Finding the share of Sc replaced by Lu at which YSc3O6 (R3) reaches a target formation energy

For YSc3O6 (R3), I determine with PBEsol calculations in CP2K the share of Sc replaced by Lu at which the formation energy comes to -3.5433 eV/atom within 0.0020 eV/atom. Only the settings 0, 33.3, 66.7 and 100 % could be computed, so the answer has to be chosen from among them.

A first calculation at 33.3 % results in -3.5530 eV/atom. Since the result is too low and one run does not indicate the direction, I add a run at 100 %, which gives -3.5427 eV/atom. This matches the target of -3.5433 eV/atom within the tolerance, so I stopped the search after two runs.